**Maximum gap near the Fermi level across silicon-doped crystals: looking for a match**

Goal: among 12 silicon-doped crystals, one with a maximum gap near the Fermi level of 2.8 eV, within 0.1 eV. I run rVV10 in the unnamed plane-wave code on the candidates one after the other.

I collected the distance to the site's neighbours of the candidates from earlier calculations:

```
candidate,crystal structure,defect,mean distance to neighbours (Å)
Ga4Te3S,Cm,"Si-doped, cell of 32 atoms",2.57
AgNO2,Imm2,"Si-doped, cell of 32 atoms",1.61
GeS2,P4_2/nmc,"Si-doped, cell of 24 atoms",2.18
BP,R3m,"Si-doped, cell of 50 atoms",1.93
Bi2Te3,R-3m,"Si-doped, cell of 35 atoms",3.08
TiPBr,P3m1,"Si-doped, cell of 27 atoms",2.55
GeBi2Te4,R-3m,"Si-doped, cell of 28 atoms",3.08
Ge2Sb2Te5,P-3m1,"Si-doped, cell of 36 atoms",3.05
Bi4Se3S3,Pm,"Si-doped, cell of 40 atoms",2.87
Sb2TeSe2,R3m,"Si-doped, cell of 35 atoms",2.90
GeSe,Pnma,"Si-doped, cell of 32 atoms",2.51
BiSbAs2O8,Pm,"Si-doped, cell of 36 atoms",1.65
```

Among silicon-doped crystals, a larger distance to the site's neighbours has mostly gone with a smaller maximum gap near the Fermi level in earlier results, so I let that guide the choice.

The first candidate is Si-doped Ga4Te3S, and its maximum gap near the Fermi level comes out as 0.4 eV. That falls short, so I went to a smaller distance to the site's neighbours with Si-doped BiSbAs2O8 (1.65 Å): 2.8 eV. Good enough: this crystal meets the target, and it took two runs.